We look for the biaxial strain in the (100) plane at which Al2SbAs (Cm) has a minimum direct gap of 0.53 eV. A difference of 0.01 eV is allowed. The runs use PBEsol in VASP. The available settings are -1.6, -0.8, 0, +0.8 and +1.6 %. Runs at any other setting are not possible.

The first setting is 0 %. It gives 0.56 eV.

This is too high. One run does not show which way to go, so we try -1.6 %. It gives 0.58 eV.

Fit a straight line to the last two points. It predicts the target at about +2.40 %. So we try +1.6 %, which gives 0.49 eV.

The target lies between the results at 0 % and +1.6 %. So we try +0.8 %, which lies between them. It gives 0.53 eV.

It is within the tolerance. So four runs were enough to reach the target.